A target bulk modulus among crystals that contain oxygen

Among 10 crystals that contain oxygen, we search for one whose bulk modulus is 70.56 GPa within 4.00 GPa. The candidates are calculated one by one with SevenNet-0, using SevenNet 0.13.0.

We start from results that are already available. Earlier calculations give the following values of volume per atom for the candidates.

```
candidate,volume per atom (Å³)
Ba2HfPbO6 (P4/mmm),15.632
YAgSO (R3m),17.579
TaSn2BiO6 (R-3),15.304
ScTaO4 (P2_1/c),12.021
BaZrO2 (R3m),21.028
Mg2TiGeO6 (R3),10.271
Ba3Hf2TaO9 (P4/mmm),14.622
Ba4ZrHfSn2O12 (I4/mmm),14.900
ZnSnO3 (R32),11.898
HfSiSn2O8 (Immm),11.464
```

In crystals that contain oxygen, as earlier results show, the bulk modulus mostly decreases as the volume per atom becomes larger. This served as our guide in the search.

1. We start with ScTaO4, which gives 165.55 GPa.
2. To bring the value down, we take YAgSO, which has a larger volume per atom (17.579 Å³). This gives 72.64 GPa.

Since this crystal meets the target, we stop here.